The aim is to find the isotropic strain at which CsPbCl3 (cubic perovskite) reaches an energy above the undeformed crystal of 15 meV/atom, to within 1 meV/atom. We use LDA calculations, run in the unnamed code. The settings we can compute are limited to +0.6, +1.2, +1.8, +2.4 and +3 %.

We start at +1.8 %, which gives 8 meV/atom. The value so far is too low. Since the energy rises as the crystal is deformed further, the next setting to try is +3 %, which gave 23 meV/atom. With the target between the values at +1.8 % and +3 %, a run at +2.4 %, which sits between them, is the obvious next step. It gives 15 meV/atom. This meets the target of 15 meV/atom within the tolerance, so no further runs are needed.